# Determination of the strain along [010] under uniaxial stress that yields a prescribed volume per atom in MgZnO2 (Cm)

The strain along [010] under uniaxial stress at which the volume per atom of MgZnO2 (Cm) reaches 11.884 Å³, within 0.004 Å³, is sought here by calculations with PET-MAD-S 1.6 in UPET 0.3.1. The settings considered here are restricted to 0, +1.5, +3 and +4.5 %.

Starting at 0 %, the calculation gives 11.815 Å³. It is known that stretching a crystal usually gives it more volume. With the current value too low, the calculation was therefore repeated at +1.5 %, which yielded 11.857 Å³. A straight line through the last two runs reaches the target at about +2.5 %. The nearest available setting, +3 %, gives 11.886 Å³. This lies within the tolerance, and the search was concluded after three runs.